For BN (wurtzite), the volume per atom is to be brought to 6.01 Å³ within 0.01 Å³ by choosing the strain along [11-20] under uniaxial stress. Runs use PET-OMAD-S in UPET. No setting other than 0, +1, +2 and +3 % can be run.

The first run, at 0 %, gives 5.87 Å³.

+1 % is tried next because the value so far is too low and stretching a crystal usually gives it more volume. The result is 5.92 Å³.

Drawing a straight line through the last two results puts the target near +2.8 %. At +3 %, the nearest available, the value is 6.01 Å³.

That is within the tolerance, so the search ends here.

Table of runs, in order of calculation.

<table>
<tr><th>strain (%)</th><th>volume per atom (Å³)</th></tr>
<tr><td>0</td><td>5.87</td></tr>
<tr><td>1</td><td>5.92</td></tr>
<tr><td>3</td><td>6.01</td></tr>
</table>